Target: band gap of BiI (C2/m) equal to 1.200 eV, tolerance 0.010 eV. Variable: biaxial strain in the (100) plane. Method: HSE06@PBE. Program: GPAW. Prior to these calculations, all structures were relaxed with r2SCAN+D3(BJ). Runs are available only at the following settings: -0.5, 0, +0.5 and +1 %.

Run 1, at +0.5 %: 1.063 eV.

The value is too low, and the direction of change is not yet known. A second run at 0 % gives 1.134 eV.

From a linear estimate the target lies at about -0.46 %. At -0.5 %, the nearest available setting, the value is 1.195 eV.

This meets the target within the tolerance, which concludes the search.